The question is which of 14 crystals that contain yttrium has a maximum zone-centre phonon frequency without LO shift of 750.38 cm⁻¹. A tolerance of 30.00 cm⁻¹ is allowed. Each candidate is calculated one at a time with MACE-MPA-0 in MACE 0.3.16.

The table below lists the known mean atomic mass of each candidate.

```
candidate	structure	mean atomic mass (u)
YSn2	cubic Laves	108.8
BaCaYPO6	F-43m	39.3
LaYO3	R3c	55.2
YSc3B2N6	Cm	27.5
Y4CdAgHg2	R-3m	122.1
YNiCu	Imma	70.4
Y2AgAuO4	P-6m2	68.3
YS	rock salt	60.5
Y2ScAlN4	P4mm	38.2
Y3TiO6	Cm	41.1
Y2PCl3	P4/mmm	52.5
YMg2PO6	Cc	26.4
YAs	rock salt	81.9
YNbNi2Sn2	R3m	89.4
```

We limit the rule to crystals that contain yttrium. For these, earlier results show that a higher mean atomic mass mostly means a lower maximum zone-centre phonon frequency without LO shift. The next candidate is chosen accordingly. The first calculation is for BaCaYPO6. It yields 719.73 cm⁻¹. This is too low. So a crystal with a lower mean atomic mass comes next. That is Y2ScAlN4, with a mean atomic mass of 38.2 u. It gives 735.20 cm⁻¹. This matches the target of 750.38 cm⁻¹. The crystal sought is found after two runs.